Locating a crystal with a set transverse speed of sound among crystals of three elements

Which of 14 crystals of three elements has a transverse speed of sound of 3.436 km/s, within 0.070 km/s? The transverse speed of sound is calculated with PET-OMAD-S in UPET, one candidate at a time.

Known mean atomic mass of the candidates:

```json
[
  {"candidate": "KIn6Cu4 (P-6m2)", "mean atomic mass (u)": 89},
  {"candidate": "In3SbAs2 (Imm2)", "mean atomic mass (u)": 103},
  {"candidate": "Al2CuAg (R3m)", "mean atomic mass (u)": 56},
  {"candidate": "AlIn4Sb5 (R3m)", "mean atomic mass (u)": 110},
  {"candidate": "HfCo2Si2 (I4/mmm)", "mean atomic mass (u)": 71},
  {"candidate": "RbBiS2 (R-3m)", "mean atomic mass (u)": 90},
  {"candidate": "Cs3RbBr4 (Pm-3m)", "mean atomic mass (u)": 100},
  {"candidate": "Sc5GaP6 (P4/mmm)", "mean atomic mass (u)": 40},
  {"candidate": "Na4SeS (P4/mmm)", "mean atomic mass (u)": 34},
  {"candidate": "In2TeC (R-3m)", "mean atomic mass (u)": 92},
  {"candidate": "Si2Ge3Sn (I-4m2)", "mean atomic mass (u)": 65},
  {"candidate": "Ti3CdC (Pm-3m)", "mean atomic mass (u)": 54},
  {"candidate": "Mg4IBr7 (Cm)", "mean atomic mass (u)": 65},
  {"candidate": "Ta2Al5Cu (P4/mmm)", "mean atomic mass (u)": 70}
]
```

Within crystals of three elements, earlier results show mean atomic mass and transverse speed of sound mostly moving in opposite directions, a higher mean atomic mass with a lower transverse speed of sound. This guides the search.

The first candidate is Sc5GaP6, with a transverse speed of sound of 3.558 km/s. Too high. Next is a crystal with a higher mean atomic mass: Ti3CdC, at 54 u. It gives 3.930 km/s. Contrary to the rule of thumb, the result for Ti3CdC moved away from the target, which shows that mean atomic mass is not all that counts. Since the value exceeds the target, the next candidate should have a higher mean atomic mass. This is HfCo2Si2, at 71 u, which yields 3.388 km/s. HfCo2Si2 gives 3.388 km/s, which meets the target. The search took three runs.